The task is to identify which of 8 films that contain oxygen has a minimum direct gap of 2.8 eV, within 0.1 eV. The minimum direct gap is calculated with PBEsol in Quantum ESPRESSO, one candidate at a time.

The table below lists the mean nearest-neighbour distance of the candidates, taken from earlier calculations.

```
candidate         crystal structure    film  mean nearest-neighbour distance (Å)
LaYSc2O6(010)                    Cm   6.9 Å                                2.042
AlGaO3(100)                    C2/m  11.7 Å                                1.846
Sc2SeSO(11-20)               P6_3mc   7.1 Å                                2.242
ZrSiO4(110)                I4_1/amd   7.0 Å                                1.723
TiO2(11-20)                  P6_222   9.5 Å                                1.818
Zr4HfO10(101)                  I4/m   8.5 Å                                2.028
Li2TaNbO6(11-20)                R-3   7.7 Å                                1.920
In2CuAuO4(010)                 C2/m   8.3 Å                                1.974
```

Among films that contain oxygen, a larger mean nearest-neighbour distance has in earlier results mostly gone with a smaller minimum direct gap, and the selection is guided accordingly.

The first candidate is Sc2SeSO(11-20), with a calculated minimum direct gap of 1.9 eV. As the result falls short of the target, the next candidate should have a smaller mean nearest-neighbour distance. Zr4HfO10(101), at 2.028 Å, is chosen and yields 4.0 eV. Since the result is too high, the search moves to a larger mean nearest-neighbour distance. The candidate LaYSc2O6(010), whose mean nearest-neighbour distance is 2.042 Å, gives 2.8 eV. This result matches the target within the tolerance, so the crystal is the one being looked for. The search required three runs.